A prescribed mean nearest-neighbour distance for Al2GaInO6 (P-3m1) and the biaxial strain in the (0001) plane required to reach it

The biaxial strain in the (0001) plane at which the mean nearest-neighbour distance of Al2GaInO6 (P-3m1) attains 1.929 Å, to within 0.001 Å, is to be determined. For this purpose, calculations are carried out with PBE using VASP 6.6.1. The settings open to calculation are restricted to -0.8, 0, +0.8 and +1.6 %.

A first calculation is made at 0 %, giving 1.933 Å. Because the current result is too high and stretching a crystal usually moves its atoms apart, the search proceeds to −0.8 %. The value found there is 1.928 Å. The tolerance is thereby met, and no further runs are needed.